## Picking one of the crystals of space group Amm2 that contain ruthenium by its formation energy

Question: which of these 12 crystals of space group Amm2 that contain ruthenium reaches a formation energy of -0.35 eV/atom, within 0.05 eV/atom? We answer it with MACE-MPA-0 in MACE 0.3.16, one candidate per run.

For each candidate, the mean nearest-neighbour distance is known from earlier work. Here are the values.

```
candidate    mean nearest-neighbour distance (Å)
ScZr2Ru3P3                                  2.55
BaSrRu2O6                                   2.15
Al5Ru                                       2.66
Ni2PtRu3Si3                                 2.33
FeRuP                                       2.25
Ti2Ta2AlRu5                                 2.64
Pd3Pt2RuSi3                                 2.43
Zr3RuW2Si3                                  2.59
TiTaNb2Ru4                                  2.68
Al3NiCuRu3                                  2.55
KScRu2O6                                    2.06
PdRu3Si4                                    2.44
```

Earlier results for crystals of space group Amm2 that contain ruthenium show a pattern. Those with a larger mean nearest-neighbour distance mostly have a higher formation energy. This guides our choice. For Ni2PtRu3Si3, the first candidate, the formation energy is -0.50 eV/atom. This is too low. So we pick a crystal with a larger mean nearest-neighbour distance: Pd3Pt2RuSi3, with 2.43 Å. It gives -0.63 eV/atom. The result for Pd3Pt2RuSi3 moved away from the target. This goes against the rule of thumb. So the mean nearest-neighbour distance is not all that counts. We continue the search. With the result below the target, the search moved to Al3NiCuRu3, whose mean nearest-neighbour distance is larger at 2.55 Å, and obtained -0.43 eV/atom. A linear estimate from the last two results gives a mean nearest-neighbour distance of about 2.60 Å. Among the crystals left, Zr3RuW2Si3 is nearest, at 2.59 Å. It gives -0.72 eV/atom. Zr3RuW2Si3 gives a result further from the target. This contradicts the rule of thumb. Other things besides the mean nearest-neighbour distance matter. We keep searching. Since the result is too low, the next candidate should have a larger mean nearest-neighbour distance. We take TiTaNb2Ru4 (2.68 Å) and get -0.38 eV/atom. This is the crystal we were looking for.